### Selecting from crystals of 5 elements by effective hole mass

The task is to find, among 8 crystals of 5 elements, a crystal with an effective hole mass of 1.77 mₑ within 0.06 mₑ. We use vdW-DF-cx in SIESTA 5.4.2 and treat the candidates one by one. For each candidate, the band gap is already known from previous calculations. The table collects these values.

```json
[
  {"candidate": "BaSrHfTiO6 (Pmmm)", "band gap (eV)": 2.36},
  {"candidate": "Rb2Hf2Au2PN3 (Fmm2)", "band gap (eV)": 0.87},
  {"candidate": "NaLiTaNbO6 (R3)", "band gap (eV)": 3.02},
  {"candidate": "Rb2Zr2Au2PN3 (Fmm2)", "band gap (eV)": 0.74},
  {"candidate": "Zn4Si2GeSnN8 (P1)", "band gap (eV)": 1.94},
  {"candidate": "Cs2Y2Hg2Se3S3 (Cm)", "band gap (eV)": 1.74},
  {"candidate": "MgCdGeSnO6 (R3)", "band gap (eV)": 1.20},
  {"candidate": "Zn3Cd3Te2Se2S2 (Pc)", "band gap (eV)": 0.78}
]
```

Earlier results for crystals of 5 elements show that those with a larger band gap mostly have a larger effective hole mass. This guides the choice of candidates. We take NaLiTaNbO6 first and obtain an effective hole mass of 2.31 mₑ. The value lies above the target. We therefore choose Zn4Si2GeSnN8, with a smaller band gap of 1.94 eV, and obtain 0.63 mₑ. From a linear estimate through the last two points, the target requires a band gap near 2.67 eV. The nearest remaining candidate is BaSrHfTiO6, at 2.36 eV, which gives 1.21 mₑ. This search does not reach its target of 1.77 mₑ. After three runs, the results and the guiding rule confine the band gap of the wanted crystal to values between 2.36 eV and 3.02 eV, a range that no untried candidate occupies. The value nearest to it is 2.31 mₑ, obtained for NaLiTaNbO6.